The question is at which pressure the change in volume per atom of V (bcc) equals -3.7 %, to within 0.2 %. It is answered by PBE calculations carried out in Quantum ESPRESSO. Runs are available only at the following settings: 2.5, 5, 7.5 and 10 GPa.

At 5 GPa, the calculated value is -2.6 %. The value is too high, and the direction of change is not yet known. A second run at 2.5 GPa gives -1.3 %. The last two results, joined by a straight line, put the target near 7.1 GPa. The run is made at 7.5 GPa, the closest available setting, and gives -3.7 %. The result agrees with the target of -3.7 % within the tolerance. The search is complete after three runs.